Determination of the pressure that yields a target density in GeSn4C3 (P3m1)

For GeSn4C3 (P3m1), the pressure is sought at which the density comes to 6.506 g/cm³, with a tolerance of 0.030 g/cm³. The runs are rev-vdW-DF2 calculations performed in VASP. Within the present scheme, calculations are possible exclusively at 0, 2, 4 and 8 GPa.

The search begins at 0 GPa, where the value is 6.367 g/cm³. The current value is too low. It is known that pressure raises the density. The search therefore moves to 4 GPa, which yields 6.634 g/cm³.

From a linear estimate based on the last two runs, the target lies at about 2.1 GPa. The next run is therefore made at 2 GPa, the nearest available setting, and gives 6.506 g/cm³. The target is reached at 2 GPa, where the value is 6.506 g/cm³. In total, three runs were required.